This search targets a band gap of 6.18 eV, within 0.02 eV, for ZrO2 (P4_2/nmc), varying the strain along [110] under uniaxial stress. All runs use PBE0 in VASP 6.6.1. The geometries used here had been relaxed with PBEsol. Runs can be performed at 0, +1, +2 and +3 %, and at no other setting.

The first run, at 0 %, gives 6.49 eV. The first run used the extreme setting at one end of the available range, and its value was already too high. Only settings on one side of it could therefore bring the value down, and the next run used +2 %, which gave 6.29 eV. The linear estimate from the last two runs is about +3.1 %. The run is made at +3 %, the nearest available setting, and gives 6.18 eV. This meets the target within the tolerance. In total, three runs were needed.